# Finding the biaxial strain in the (0001) plane that gives MgZnO2 (P3m1) a chosen density

Runs with WC in GPAW are used to find the biaxial strain in the (0001) plane that brings the density of MgZnO2 (P3m1) to 4.219 g/cm³, within 0.004 g/cm³. The choice is limited to -2, -1, 0, +1 and +2 %, since runs are possible only there.

At −1 %, the first run gives 4.302 g/cm³. So far the result is too high, and stretching a crystal usually lowers its density. The search therefore continues with +1 %, giving 4.231 g/cm³. Since the last step fell short, the search moves on to +2 %, which gives 4.209 g/cm³. Between +1 % and +2 % no further setting exists, although the target of 4.219 g/cm³ falls between their results. Neither is close enough. +2 % comes closest, at 4.209 g/cm³, and a straight line through both results reaches the target at roughly +1.5 %.